**Finding the biaxial strain in its plane that gives ZrTiTe2Se2 (single layer) a target film height**

Goal: a film height of 3.309 Å for ZrTiTe2Se2 (single layer), within 0.006 Å, by varying the biaxial strain in its plane. All runs use r2SCAN in the unnamed code. Only the settings 0, +0.75, +1.5 and +3 % are available for runs.

Starting at 0 %, the result is 3.333 Å. The value from the first run, made at an end of the range, is too high. The settings left all lie on one side. The next run uses +0.75 % and yields 3.308 Å. That is close enough to 3.309 Å, and no further runs are made.